### Determination of the pressure at which TiN (rock salt) reaches a target Fermi velocity

Objective: find the pressure at which the Fermi velocity of TiN (rock salt) reaches 7.383 ×10⁵ m/s within 0.008 ×10⁵ m/s. Each run is an r2SCAN calculation in the unnamed code. Runs are available only at the following settings: 0, 1.5, 3, 4.5 and 6 GPa.

At 0 GPa, the calculated value is 7.266 ×10⁵ m/s. The initial run, at the outermost available setting, gave a value that is too low. One side of the range is left. 3 GPa is tried next and yields 7.348 ×10⁵ m/s. A straight line through the last two runs reaches the target at about 4.3 GPa. The nearest available setting is 4.5 GPa, which gives 7.388 ×10⁵ m/s. This is within the tolerance, and the search ends.